# Films that contain yttrium: selection by surface energy

One of 13 films that contain yttrium is to be found whose surface energy is 1.9 J/m², to within 0.1 J/m². PET-OMat-S calculations in UPET treat one candidate at a time. Table: mean nearest-neighbour distance for each candidate, from earlier calculations.

```
candidate         crystal structure    film  mean nearest-neighbour distance (Å)
YMn2GeC(100)                   Cmcm   7.4 Å                                 2.08
Y2Ni2BiSb(11-20)                R3m   4.5 Å                                 2.57
Y2Ni2Ge(100)                   Immm   6.1 Å                                 2.58
NaYInAg(110)                   P4mm   7.7 Å                                 3.11
YC2(100)                     I4/mmm   5.4 Å                                 1.68
Y2CoAgBi2(11-20)                R3m   4.6 Å                                 2.66
YRh2Ge2(100)                 I4/mmm   8.2 Å                                 2.56
YSc4N5(100)                    C2/m  14.1 Å                                 2.16
YSb(110)                  rock salt   6.5 Å                                 3.05
Y4ScAs5(100)                   I4/m   9.0 Å                                 2.77
YScAlN3(100)                   C2/m  14.4 Å                                 2.06
YNbBe2Si2(11-20)              P-3m1   5.6 Å                                 2.40
YPbPS(110)                   P4/mmm  11.6 Å                                 2.81
```

The choice uses a trend from earlier results for films that contain yttrium: where the mean nearest-neighbour distance is larger, the surface energy is mostly lower.

First candidate: Y2CoAgBi2(11-20), with 0.8 J/m². Since the value is too low, the next candidate has a smaller mean nearest-neighbour distance: YScAlN3(100), with 2.06 Å. Result: 1.9 J/m². This crystal meets the target 1.9 J/m², and the search ends.